We are given 9 crystals that contain phosphorus and need one with a minimum optical phonon frequency of 132 cm⁻¹, to within 4 cm⁻¹. Candidates are calculated one by one using PET-MAD-S 1.6 in UPET 0.3.1.

Here are the candidates together with their volume per atom, taken from earlier calculations.

| candidate | structure | volume per atom (Å³) |
|---|---|---|
| La4SbP3 | Pm-3m | 29.33 |
| Al3Ga2P5 | I-4m2 | 20.41 |
| B3P2N | P3m1 | 9.82 |
| GaIn6P7 | R3m | 24.94 |
| Ba3ZnP2S | P4/mmm | 33.38 |
| Al2PN | P-4m2 | 14.75 |
| CaPb2SbP | P3m1 | 31.15 |
| AlGa2P3 | P3m1 | 20.33 |
| Ga3In3Sb5P | Pm | 30.29 |

For crystals that contain phosphorus, a larger volume per atom mostly goes with a lower minimum optical phonon frequency, as earlier results show. We use this to choose.

A first calculation on Ga3In3Sb5P returns 38 cm⁻¹.

To bring the value up, the next candidate has a smaller volume per atom: Al2PN (14.75 Å³). It returns 131 cm⁻¹.

This is the crystal we were looking for, so the search ends.